The question for BaSr2Ge3O9 (P4/mmm) is at which biaxial strain in the (110) plane its volume per atom reaches 11.66 Å³, within 0.04 Å³. We are answering it with r2SCAN calculations in VASP. We can carry out the calculations at 0, +1.5, +3 and +4.5 %, and at no other settings.

The first run, at +3 %, gives 11.93 Å³. So far the result is too high. Since stretching a crystal usually gives it more volume, we moved to +1.5 % next, and that gave 11.65 Å³.

We are now within the tolerance of the target, so no further runs are needed. In total the search took two runs. Between the runs, the value would hit exactly 11.66 Å³ at roughly +1.55 %, going by interpolation.